This search identifies, among 11 films that contain tellurium, a crystal whose work function equals 4.51 eV within 0.05 eV, calculating one candidate at a time (PBE, GPAW). Each candidate's mean nearest-neighbour distance, taken from earlier calculations, is listed in the table.

| candidate | crystal structure | film | mean nearest-neighbour distance (Å) |
|---|---|---|---|
| ZrTe(010) | Pnma | 7.6 Å | 2.820 |
| Nb3Te4(0001) | P6_3/m | 3.7 Å | 2.735 |
| Ge5Te2O8(001) | – | 9 Å, Te at the surface | 1.930 |
| GaCuTe2(11-20) | R-3m | 6.0 Å | 2.671 |
| YTe(11-20) | NiAs type | 6.4 Å | 3.010 |
| PdTe2(10-10) | CdI2 type | 10.6 Å | 2.671 |
| CrTe(11-20) | NiAs type | 8.2 Å | 2.760 |
| ZrSnTe(100) | P4/nmm | 8.2 Å | 2.942 |
| TeSe(0001) | – | 8 Å, Se at the surface | 2.503 |
| NiPdTe4(010) | C2/m | 6.0 Å | 2.551 |
| MnTe(11-20) | NiAs type | 6.3 Å | 2.704 |

Earlier results show that films that contain tellurium with a larger mean nearest-neighbour distance mostly have a smaller work function. The selection follows this trend.

1. The first candidate, TeSe(0001), gives 4.97 eV.
2. The result exceeds the target. Next is MnTe(11-20), with a larger mean nearest-neighbour distance of 2.704 Å, which yields 4.49 eV.

This is the crystal sought, found after two runs.